Calculations at the r2SCAN level in VASP are used here to find at which biaxial strain in the (010) plane the in-plane stress of WSnO4 (Pnna) equals 3.0 GPa, within 0.4 GPa. Runs are possible only at the following settings: -2.4, -1.2, +1.2 and +2.4 %.

At -1.2 %, the first result is -2.2 GPa. At present the value is too low. Physics tells us that more stretching needs more tensile stress, so +2.4 % comes next. Its result is 3.2 GPa. Being within the tolerance, this result concludes the search. Exactly 3.0 GPa would correspond to about +2.27 %, interpolated between the runs.